At which biaxial strain in its plane does the ionisation energy of NbReS4 (single layer) come to 5.674 eV, give or take 0.010 eV? We answer this with PBEsol runs in GPAW 26.7.0. The available settings are limited to 0, +1.2, +2.4 and +4.8 %, and the answer must be sought among these.

First run at +4.8 %: 5.543 eV.

First run was at the edge of the available settings, and the value fell short. That leaves only settings on one side to try. Running +2.4 % next: 5.670 eV.

Close enough to 5.674 eV, so we're done.